# Finding a crystal with a given band gap among crystals of three elements

Which of 13 crystals of three elements has a band gap of 2.9 eV, within 0.2 eV? The band gap is calculated for one candidate at a time with B3PW91 in PySCF. The crystal structures were relaxed beforehand with a different method, PBEsol.

We already know the mean atomic mass of each candidate. These values are listed here.

```
candidate,structure,mean atomic mass (u)
Al2SbP,P-4m2,51.7
Al3AsP2,P3m1,36.3
CsSrI3,cubic perovskite,120.2
Sb3AsSe3,R3m,96.7
KNa2Bi,Heusler,73.5
AlInBi2,P-4m2,139.9
HgPbSe2,P3m1,141.4
GaAlAs2,P-4m2,61.6
KNbO3,Amm2,36.0
TiSiO4,Cmmm,23.3
Sc3PbB,Pm-3m,70.6
HfTiO4,Cmmm,48.4
Al4As3P,Amm2,45.5
```

The choice is guided by earlier results for crystals of three elements. In these, the crystals with a higher mean atomic mass mostly have a smaller band gap.

The first calculation is for Sc3PbB and gives 0.0 eV. To raise the result, we choose a lower mean atomic mass. The candidate TiSiO4 (23.3 u) gives 2.9 eV. This crystal meets the target of 2.9 eV within the tolerance. The search ends here, after two runs.